Biaxial strain in the (001) plane as a handle on the mean nearest-neighbour distance of Ga4TeSe3 (P2/m)

At which biaxial strain in the (001) plane does the mean nearest-neighbour distance of Ga4TeSe3 (P2/m) reach 2.485 Å, to within 0.001 Å? We answer this with r2SCAN+D3(BJ) calculations in GPAW. The set of possible settings is limited to 0, +1.5, +3 and +4.5 %.

The first run, at +1.5 %, gives 2.475 Å.

The current result is too low. We know that stretching a crystal usually moves its atoms apart, so we move to +4.5 %, and the value there is 2.494 Å.

A straight line through the last two runs reaches the target at about +3.1 %. The nearest available setting is +3 %, which gives 2.485 Å.

That meets the target: at +3 %, the result is 2.485 Å, after three runs in all.